**Locating the wanted band gap among crystals of four elements**

Which of 9 crystals of four elements has a band gap of 3.56 eV, within 0.10 eV? Candidates are calculated one at a time with LAK in VASP. Crystal structures come from a prior relaxation with r2SCAN. The mean atomic mass of each candidate is already known:

| candidate | mean atomic mass (u) |
|---|---|
| Ni2Pd7Sn2Sb (P-3m1) | 101.79 |
| Cs2Rb2Au7Sn2 (R3m) | 157.92 |
| NbInCS (R3m) | 62.95 |
| La2TeSO2 (Aem2) | 78.25 |
| Zr3TaAl2C2 (P3m1) | 66.58 |
| Ba2TiSnO6 (Fm-3m) | 53.72 |
| Sr2Ca2As2O (Cmm2) | 60.18 |
| NaMgBO3 (C2/c) | 17.68 |
| Sc2Ga4FeGe2 (I4/mmm) | 63.32 |

For crystals of four elements, the band gap is mostly smaller where the mean atomic mass is higher, according to earlier results. The next candidate is chosen on this basis.

NbInCS comes first and gives 0.92 eV. This is too low, so the next candidate has a lower mean atomic mass: Ba2TiSnO6, with 53.72 u. It gives 3.61 eV. This crystal is the match, found after two runs.